Goal: among 10 crystals that contain scandium, find one whose effective electron mass is 0.362 mₑ within 0.010 mₑ. Method: PW91 calculations in SIESTA 5.4.2, one candidate after another. All structures had first been relaxed with PBEsol. The properties were then calculated with another method.

The following table gives the band gap of the candidates, taken from earlier calculations.

```
candidate,structure,band gap (eV)
ScAlN2,R-3m,0.749
Y2Sc2Al3N7,Cm,0.938
ScZnInO4,R3m,2.001
BaSc2ZrO6,P4/mmm,1.307
YScAlN3,I4mm,0.337
YSc2InN4,Cmme,0.700
ScZnAlO4,R3m,3.468
ScGaN2,R-3m,1.437
BaSrScTaO6,P4_2/mmc,3.113
Sc2AlGaN4,R3m,0.718
```

To decide which candidate to try, we use what is known about crystals that contain scandium. Earlier results show that those with a larger band gap mostly have a larger effective electron mass. Starting with YSc2InN4, we obtain 0.261 mₑ. The result is below the target. The next choice is a crystal with a larger band gap: BaSc2ZrO6, at 1.307 eV. It gives 0.751 mₑ. From the last two results, a straight line points to a band gap near 0.825 eV. ScAlN2 is nearest among those left, with 0.749 eV, and gives 0.360 mₑ. This crystal meets the target of 0.362 mₑ within the tolerance. The search ends here, after three runs.